At which pressure does the lattice parameter a of ZrHfO4 (P4/mmm) come to 3.5334 Å, within 0.0030 Å? Calculations with PBEsol in the unnamed plane-wave code answer this. Only the settings 0, 5, 10 and 15 GPa can be used for the calculations.

At 0 GPa, the first calculation gives 3.5737 Å. The value so far is too high. Since pressure usually shortens the lattice parameters, the next run moves to 10 GPa, which gives 3.5314 Å. This meets the tolerance, and no further runs are needed. By interpolation between the runs, the setting for exactly 3.5334 Å is about 9.53 GPa.